### Adjusting strain along [001] under uniaxial stress to reach a target transverse strain in SiGe2Sn (Pm)

At which strain along [001] under uniaxial stress does the transverse strain of SiGe2Sn (Pm) reach -0.20 %, within 0.04 %? We answer this with calculations using PBEsol in GPAW. Only the following settings can be used in a run: -2, -1, +1 and +2 %.

At -2 %, the first run gives 0.46 %. The next run uses +1 % and gives -0.19 %. This choice follows from two facts: the value so far is too high, and a crystal that is stretched in one direction usually shrinks across it. The value is close enough to the target of -0.20 %, so no further run is needed.